**Tuning the minimum optical phonon frequency of ScNbO4 (P2/c) by biaxial strain in the (001) plane**

Target: a minimum optical phonon frequency of 132.32 cm⁻¹ within 0.70 cm⁻¹ for ScNbO4 (P2/c). Variable: biaxial strain in the (001) plane. Calculations: r2SCAN, the unnamed code. Only the settings 0, +1, +2 and +3 % are available for calculation.

First result, at +3 %, is 125.99 cm⁻¹.

Since the first run already sat at an end of the range and came out too low, every remaining candidate lies on one side of it. Next: +1 %. Result: 137.26 cm⁻¹.

By a straight line through the last two points, the target lies at about +1.9 %. Next run at +2 %, the nearest possible setting, gives 132.69 cm⁻¹.

The result lies within the tolerance around the target 132.32 cm⁻¹. The search stops after three runs.

All runs described above are listed below in the order in which they were made.

\begin{tabular}{lr}
\hline
strain (\%) & min. optical phonon at Γ (cm⁻¹) \\
\hline
3 & 125.99 \\
1 & 137.26 \\
2 & 132.69 \\
\hline
\end{tabular}